Search among crystals that contain magnesium for a given effective hole mass

Among 14 crystals that contain magnesium, one with an effective hole mass of 1.18 mₑ within 0.10 mₑ is sought. PBEsol calculations in CP2K, one candidate at a time. Before these calculations, all structures were relaxed with r2SCAN. Earlier calculations give the minimum direct gap of each candidate:

```
candidate   structure  minimum direct gap (eV)
MgSc2GeO6      P2_1/c                      4.4
MgNb2S4          Pnnm                      0.9
MgZn2CdO4         R3m                      0.3
Li2MgC2O6         R-3                      5.2
Mg2SiGeO6          Cc                      3.8
LaMgAlO4         I4mm                      2.6
MgZrN2           P3m1                      2.9
Mg3HgS4          P3m1                      1.2
LaLuMgO4         I4mm                      2.9
Mg4HfSnO8        P2/m                      3.5
SrMgO2           Cmcm                      3.5
MgCdSiGeO6         R3                      3.2
MgSn2TeO6       Fm-3m                      2.1
MgCd6Te6Se         Cm                      0.6
```

In earlier results for crystals that contain magnesium, minimum direct gaps and effective hole masses mostly rise together: a larger minimum direct gap usually means a larger effective hole mass. This guides the choice.

1. First candidate: MgCd6Te6Se, 0.15 mₑ.
2. Since the target is undershot, the next candidate is MgSn2TeO6, whose minimum direct gap is larger at 2.1 eV, and it returns 0.52 mₑ.
3. A straight line through the last two results puts the target at a minimum direct gap of about 4.8 eV. Nearest among those left is MgSc2GeO6 (4.4 eV), giving 1.22 mₑ.

This crystal is the one looked for, and the search ends here.